Question: at which share of Ge replaced by Si does the lattice parameter b of GeSnO4 (Immm) reach 6.366 Å, within 0.006 Å? Calculations with r2SCAN+rVV10 in the unnamed code are used to answer it. Only the following settings can be checked: 0, 25, 50, 75 and 100 %.

Run 1 was made at 0 % and gave 6.489 Å. Run one was made at the end of the range and returned too high a value. That leaves settings on one side only. 50 % comes next and gives 6.414 Å. From the last two points, a linear estimate places the target at about 82 %. The run at 75 %, the closest setting, returns 6.388 Å. Drawing a straight line through the last two results puts the target near 96 %. At 100 %, the nearest setting available, the result is 6.368 Å. Since this is within tolerance, the search ends after four runs.